# Volume per atom of Fe3Co (P4/mmm) as a function of biaxial strain in the (001) plane

This section determines the biaxial strain in the (001) plane at which Fe3Co (P4/mmm) has a volume per atom of 11.065 Å³, within 0.010 Å³, using PBEsol in VASP 6.6.1. Only the following settings are available for the runs: -1.5, -0.75, 0, +0.75 and +1.5 %.

The first run, at 0 %, gives 10.994 Å³. So far the value is too low. Since stretching a crystal usually gives it more volume, the next setting lies on the side that corrects this, and +0.75 % gives 11.064 Å³. This lies within the tolerance, and the search ends here.